Here the pressure is varied until the lattice parameter a of Cu5Au5Sn2 (P2) comes to 5.3295 Å, allowing 0.0060 Å either way. Each run is an HSE06 calculation in the unnamed code. Of all the settings one might want, only 0, 2.5, 5, 7.5 and 10 GPa can actually be computed.

Starting at 0 GPa, the calculation gives 5.4402 Å. The value so far is too high. Since pressure usually shortens the lattice parameters, the next setting to try is 2.5 GPa, which gives 5.4084 Å. Still short of the target, though moving the right way, so I continued to 5 GPa, which gives 5.3790 Å. A linear estimate based on the last two runs suggests 9.2 GPa. The closest setting is 10 GPa, and the calculation there gives 5.3282 Å. That is within tolerance of the target, so the search stops here.